The in-plane stress of Si2Ge3Sn (I-4m2) should come to -1.1 GPa, within 0.2 GPa. Runs with LDA in GPAW search for the biaxial strain in the (001) plane that gives it. Calculations can be done at -1.5, -0.75, +0.75 and +1.5 % and at no other settings.

The search starts at +0.75 %, which gives 0.9 GPa.

Because more stretching needs more tensile stress, a value that is too high points to -0.75 % as the next setting. It gives -1.0 GPa. The result is within tolerance, which ends the search after two runs.